For In2O3 (C2/m), the question is which share of In replaced by Al gives a lattice parameter b of 3.0264 Å within 0.0200 Å. It is answered with r2SCAN calculations, run in VASP. Calculations can be run only at the settings 0, 25, 50, 75 and 100 %, so the answer has to be taken from among these values.

The result of the first run, at 0 %, is 3.3128 Å. The first run used a setting at one end of the available range, and its result was too high. Only settings on one side of it remain, so the next run uses 25 %, which gives 3.1945 Å. The last two results, joined by a straight line, reach the target at about 61 %. A run at 50 %, the nearest setting, gives 3.1647 Å. The last step went the right way but not far enough, so the next run is at 75 %, further on. It gives 3.0382 Å. The target, 3.0264 Å, is reached within the tolerance, so the search ends.

The table below lists every run described above, in the order in which it was made.

| share replaced (%) | b (Å) |
|---|---|
| 0 | 3.3128 |
| 25 | 3.1945 |
| 50 | 3.1647 |
| 75 | 3.0382 |